### Selection from crystals that contain sulfur for a given density

Search among 16 crystals that contain sulfur for a density of 4.880 g/cm³ within 0.200 g/cm³, calculating one candidate at a time with rev-vdW-DF2 in VASP. Known mean atomic mass of the candidates:

```
candidate     structure  mean atomic mass (u)
ZnCu3S4            P4mm                    48
VSnSe3S            P3m1                    73
Sn6SeS5            Amm2                    79
Pt2TeSeS2          C2/m                   110
Zr4Se5S3             Cm                    71
PtW3Se3S5          P3m1                    95
BeS         zinc blende                    21
GeSn3Se4S4        P-3m1                    73
ZrHfTe2S2          P2/m                    98
Re3WTe7S             Pm                   139
ZrTaSe2S2            Pm                    82
SiSbTe2S             P1                    87
Hf2Si2SeS          P4mm                    87
BiS               P-3m1                   121
ReMoS4            P-6m2                    68
PdReSe2S2          P3m1                    86
```

In earlier results for crystals that contain sulfur, the density is mostly higher when the mean atomic mass is higher. This is used to pick candidates. First candidate: ZrTaSe2S2, density 6.257 g/cm³. This is too high, so a crystal with a lower mean atomic mass is taken next: Zr4Se5S3, whose mean atomic mass is 71 u. It gives 4.906 g/cm³. This crystal meets the target of 4.880 g/cm³ within tolerance. Search ends.